We look for a crystal with a minimum direct gap of 3.29 eV, give or take 0.10 eV, among 16 crystals that contain aluminium. The minimum direct gap is computed for one candidate after another, with PBEsol in VASP.

From earlier calculations, the formation energy is already known for every candidate:

```
candidate     structure  formation energy (eV/atom)
ScAl3N4              Cm                     −1.5079
AlGa3Sb2P2         Pmm2                     −0.2100
Al3GaAs3P            Pm                     −0.4281
Sc4AlGaN6          C2/m                     −1.5792
Al2GaInSb4         Pmm2                     −0.0951
AlBP2               R3m                     −0.2038
TaAlO4             C2/c                     −2.9889
Li2AlInSe4          I-4                     −0.9502
Al5GaAg6O12       P-31m                     −1.9367
YAlO3                R3                     −3.2248
AlC2N            P222_1                      0.3692
Al5InSb6             Pm                     −0.0986
Al2CS              P3m1                     −0.4517
AlGaCu2O4         P-3m1                     −1.7727
Al4Ga2Sb3As3         Cm                     −0.2256
AlB2N3           Cmc2_1                     −1.2709
```

In earlier results for crystals that contain aluminium, the ones whose formation energy is higher mostly have a minimum direct gap that is smaller, so the formation energy is a useful guide here. To start, we calculate Al2GaInSb4 and get 0.49 eV. That is too low, so a crystal with a lower formation energy is next: Al5GaAg6O12, whose formation energy is −1.9367 eV/atom. It gives 1.55 eV. Below the target. YAlO3 has a lower formation energy, −3.2248 eV/atom, and gives 4.04 eV. Following a straight line through the two latest results, we aim for a formation energy of about −2.8368 eV/atom. That points to TaAlO4 (−2.9889 eV/atom), which gives 3.30 eV. So this is the one, and no further candidates need checking.